Among 10 lead-doped crystals that contain tellurium, the task is to find one with a substitution energy of -0.65 eV, within 0.09 eV. Candidates were run with r2SCAN in the unnamed code, one by one.

The change in volume per atom of each candidate is known from earlier calculations and listed below.

```
candidate    crystal structure                      defect  change in volume (%)
GeTe                       R3m  Pb-doped, cell of 54 atoms                 1.228
Mg2InAgTe4               I-42m  Pb-doped, cell of 40 atoms                 1.080
Sc2Ge2Te4Se                 Cm  Pb-doped, cell of 36 atoms                 2.615
Zn2AlCuTe4               I-42m  Pb-doped, cell of 40 atoms                 2.143
AgInTe2                  I-42d  Pb-doped, cell of 32 atoms                 1.296
Ga2Ag2TeS3                  C2  Pb-doped, cell of 32 atoms                 2.976
Ga2TeS2                 I4_1md  Pb-doped, cell of 30 atoms                 3.340
InTe                 rock salt  Pb-doped, cell of 32 atoms                 1.064
Ga2Ag2TeSe3               Fmm2  Pb-doped, cell of 32 atoms                 2.189
La4InTe3                I4/mmm  Pb-doped, cell of 32 atoms                 0.200
```

Earlier data on lead-doped crystals that contain tellurium point the way here. Those with a larger change in volume per atom mostly show a higher substitution energy.

First in line is Pb-doped Ga2Ag2TeSe3. Its substitution energy is 1.05 eV. Too high, so we looked for a smaller change in volume per atom. The choice is Pb-doped Mg2InAgTe4, whose change in volume per atom is 1.080 %, and the result is 1.12 eV. Contrary to the rule of thumb, Pb-doped Mg2InAgTe4 took the value further from the target. The change in volume per atom is evidently not the only factor, so the search carries on. Since the value is too high, the next candidate should have a smaller change in volume per atom. That is Pb-doped La4InTe3, at 0.200 %, and it yields -0.69 eV. So this is the crystal we were after, and no further candidates need checking.